Among 11 crystals of three elements, I searched for one with a maximum zone-centre phonon frequency without LO shift of 572.2 cm⁻¹, within 20.0 cm⁻¹. The calculations used r2SCAN in the unnamed code, one candidate per run.

From earlier calculations we have the mean nearest-neighbour distance for each candidate:

```
candidate     structure  mean nearest-neighbour distance (Å)
KAg2Cl3            Immm                                 2.76
TaMoC2            P-3m1                                 2.23
VRuSi      half-Heusler                                 2.46
ThHf2O6            C2/m                                 2.06
TaSiC2             R-3m                                 2.10
TaNbN            P4/nmm                                 2.24
TiWN               P3m1                                 2.09
AgGaS2             P3m1                                 2.44
AlInAs2             R3m                                 2.50
InAuS2            I-42d                                 2.50
Cd4SeS3           P-43m                                 2.56
```

Earlier results for crystals of three elements show that those with a larger mean nearest-neighbour distance mostly have a lower maximum zone-centre phonon frequency without LO shift. I used that to choose among the candidates.

ThHf2O6 came first. Its maximum zone-centre phonon frequency without LO shift is 728.6 cm⁻¹.

The value is too high. Next came TaNbN, with a larger mean nearest-neighbour distance of 2.24 Å. That gives 570.0 cm⁻¹.

So this is the crystal that meets 572.2 cm⁻¹.